# Matching a target mean nearest-neighbour distance within a set of crystals that contain lithium

Among 10 crystals that contain lithium, we look for one with a mean nearest-neighbour distance of 3.02 Å within 0.04 Å, calculating the mean nearest-neighbour distance with r2SCAN in VASP for one candidate at a time.

For all candidates, the mean atomic mass is known in advance, as the following table shows.

```
candidate,mean atomic mass (u)
LiMg2Hg (Heusler),64.03
Li2TiO3 (C2/c),18.29
LiMoS2 (R-3m),41.75
KLiMgTe2 (I-4m2),65.11
LiInC (half-Heusler),44.59
LiAu2F6 (P321),57.21
LiPb (Pmmn),107.07
Li3Hg (Fm-3m),55.35
Li2InPTe (P4/mmm),57.45
CaLi2Ta2O7 (I4/mmm),43.99
```

For crystals that contain lithium, earlier results link a higher mean atomic mass to a mostly larger mean nearest-neighbour distance, and the search relies on this link.

The first candidate is LiAu2F6, and its mean nearest-neighbour distance comes out as 1.99 Å. The value falls short of the target, so we move to LiPb, whose mean atomic mass of 107.07 u is higher. It gives 3.05 Å. This crystal is the one the search looks for, so it ends here.